At which share of Ba replaced by Sr does the electronic permittivity of BaO2 (I4/mmm) reach 3.10, within 0.01? Calculations with r2SCAN+D3(BJ) in the unnamed code are used to answer this question. All structures entered the calculations already relaxed, the relaxation having been done with r2SCAN. Within this study, a crystal can be computed at 0, 25, 50, 75 and 100 % only.

The first run, at 50 %, gives 3.24. This is too high, and a single run does not show which way to go, so a second run is made at 25 %. It gives 3.30. The step took the value further from the target, so 75 %, on the opposite side, is tried next. It returns 3.17. Direction correct, distance too short: the next run goes on to 100 % and gives 3.10. The result falls within the tolerance, which concludes the search.

All runs mentioned in the preceding account appear in the table below, listed in the order in which they were performed.

| share replaced (%) | electronic relative permittivity |
|---|---|
| 50 | 3.24 |
| 25 | 3.30 |
| 75 | 3.17 |
| 100 | 3.10 |